We search 15 crystals of three elements for a minimum direct gap of 5.7 eV within 0.2 eV, running GLLB-SC in GPAW on one candidate after another. Before these runs, r2SCAN relaxes each crystal structure.

We have the mean atomic mass for all candidates in advance, as listed here.

<table>
<tr><th>candidate</th><th>structure</th><th>mean atomic mass (u)</th></tr>
<tr><td>InTlTe2</td><td>I4/mcm</td><td>144</td></tr>
<tr><td>B3P2N</td><td>Imm2</td><td>18</td></tr>
<tr><td>Ga2InP3</td><td>P3m1</td><td>58</td></tr>
<tr><td>BaGe6N8</td><td>Imm2</td><td>46</td></tr>
<tr><td>K3InF6</td><td>Fm-3m</td><td>35</td></tr>
<tr><td>GeSnO4</td><td>I-4m2</td><td>43</td></tr>
<tr><td>AlGa3P4</td><td>P3m1</td><td>45</td></tr>
<tr><td>K3PCl6</td><td>Fm-3m</td><td>36</td></tr>
<tr><td>BaSnO3</td><td>cubic perovskite</td><td>61</td></tr>
<tr><td>Mg4Te3Se</td><td>I-42m</td><td>70</td></tr>
<tr><td>AlB2N3</td><td>Imm2</td><td>15</td></tr>
<tr><td>Mg5HgS6</td><td>P3m1</td><td>43</td></tr>
<tr><td>BeHg2S3</td><td>Imm2</td><td>84</td></tr>
<tr><td>Ag4TeSe</td><td>Pc</td><td>106</td></tr>
<tr><td>AgGaS2</td><td>I-42d</td><td>60</td></tr>
</table>

Earlier results for crystals of three elements show that a higher mean atomic mass mostly goes with a smaller minimum direct gap. This guides the choice of the next candidate.

Starting with K3PCl6, we obtain 4.6 eV.

The value undershoots, so we select B3P2N, whose mean atomic mass of 18 u is lower. This gives 1.6 eV.

The result for B3P2N moves away from the target, against the rule of thumb, so mean atomic mass is not the only factor. The search continues. To raise the value, we pick a crystal with a lower mean atomic mass, AlB2N3 at 15 u. It gives 5.7 eV.

This crystal fits the target of 5.7 eV, and the search stops here.